Reaching a target effective electron mass in Ge5SnN8 (R-3m) by adjusting the biaxial strain in the (11-20) plane

This section asks what biaxial strain in the (11-20) plane brings the effective electron mass of Ge5SnN8 (R-3m) to 0.227 mₑ. A tolerance of 0.005 mₑ applies, and the calculations use PBE+D3(BJ) in CP2K. The crystal structures were relaxed beforehand with r2SCAN. Runs can be carried out at -2.4, -1.6, -0.8 and 0 %, and at no other setting.

Starting at 0 %, the calculation returns 0.175 mₑ. The opening run, at an outermost setting, returned a value below the target. All remaining candidates lie on one side of it. The search continues with -0.8 %, which gives 0.191 mₑ. Fitting a straight line through the last two runs suggests about -2.60 %. At -2.4 %, the nearest available setting, the value is 0.271 mₑ. A linear estimate from the last two results points to about -1.52 %. The closest setting that can be used is -1.6 %. It yields 0.227 mₑ. This lies within the tolerance of the target, and the search ends.